# Search over share of Se replaced by Te for the entropy at 298 K of BaSe (rock salt)

Calculations with PBEsol in VASP were used to find the share of Se replaced by Te at which the entropy at 298 K of BaSe (rock salt) came to 49.06 J/(K·mol of atoms), to within 0.20 J/(K·mol of atoms). Runs were available for 0, 25, 50, 75 and 100 %, and only for these.

At 75 %, the starting point, the result was 49.62 J/(K·mol of atoms). Since the result was too high and a single run gave no direction, a second run followed at 100 %. The result was 50.04 J/(K·mol of atoms). A straight line through the last two runs reached the target at about 42 %. The nearest available setting was 50 %, which gave 48.67 J/(K·mol of atoms). For the target of 49.06 J/(K·mol of atoms), the search stopped at the neighbouring settings 50 % and 75 %, whose results lay on opposite sides of it and outside the tolerance. Of these, 50 % came closer, with 48.67 J/(K·mol of atoms). A straight-line estimate between the two gave about 60 %.